**MgSc (CsCl type): determination of the strain along [110] under uniaxial stress that yields a target uniaxial stress**

The strain along [110] under uniaxial stress at which the uniaxial stress of MgSc (CsCl type) equals −1.166 GPa within 0.100 GPa is sought. Calculations are carried out with PBEsol in the unnamed code. Runs are restricted to the settings -2, -1, +1 and +2 %.

At +2 %, a value of 1.391 GPa is obtained in the first run. The value obtained so far is too high. Since more stretching needs more tensile stress, the next run is made with −1 %, which gives −0.571 GPa. From a linear estimate based on the last two results, the target is expected near −1.9 %. The closest setting that can be used is −2 %, where −1.109 GPa is obtained. With this result inside the tolerance, the search is complete after three runs.